Goal: a minimum direct gap of 1.45 eV, within 0.03 eV, among 8 films with (010) faces that contain sulfur. Method PBE, program CP2K, one crystal per run.

Mean nearest-neighbour distance for each candidate, from earlier calculations:

```
candidate	crystal structure	film	mean nearest-neighbour distance (Å)
Ge2TeS(010)	Cm	8.1 Å	2.52
SnS(010)	Pnma	8.1 Å	2.58
BaSrSn2S4(010)	–	12 Å, Sr at the surface	2.72
BaCaSn2S4(010)	–	12 Å, Ca at the surface	2.70
AlAgSeS(010)	Cc	12.2 Å	2.38
GeSnTeS(010)	Cm	4.2 Å	2.62
BaSnS2(010)	–	12 Å, Ba at the surface	2.73
BaSn2PbS4(010)	–	12 Å, Pb at the surface	2.69
```

For films with (010) faces that contain sulfur, earlier results give a trend: where the mean nearest-neighbour distance is larger, the minimum direct gap is mostly larger. The choice of candidates follows this.

First candidate: BaSnS2(010). Minimum direct gap: 1.85 eV. Above target. The next candidate, SnS(010), has a smaller mean nearest-neighbour distance of 2.58 Å and returns 1.18 eV. Linear estimate puts the mean nearest-neighbour distance at about 2.64 Å, so GeSnTeS(010) (2.62 Å) is next. It gives 1.46 eV. Accepted as the crystal looked for. Total: three runs.